# Search over strain along [010] under uniaxial stress for a target minimum direct gap in GeF2 (Pnma)

The aim here is to find the strain along [010] under uniaxial stress at which the minimum direct gap of GeF2 (Pnma) reaches 4.468 eV within 0.004 eV, using rev-vdW-DF2 calculations in VASP. Runs are available at -1.5, 0, +1.5 and +3 % and at no other settings, which means the setting in question can only be one of these.

The search begins at 0 %, where the result is 4.421 eV.

Since the value is too low and one run cannot indicate the direction, a second calculation is carried out at −1.5 %, with a result of 4.381 eV.

A straight line through the last two runs reaches the target at about +1.8 %, so the nearest available setting, +1.5 %, is taken next and gives 4.447 eV.

From a straight line through the last two runs, the target should be reached at about +2.5 %. The next run is therefore made at +3 %, the nearest setting available, and gives 4.470 eV.

This lies within the tolerance, so the search ends here after four runs.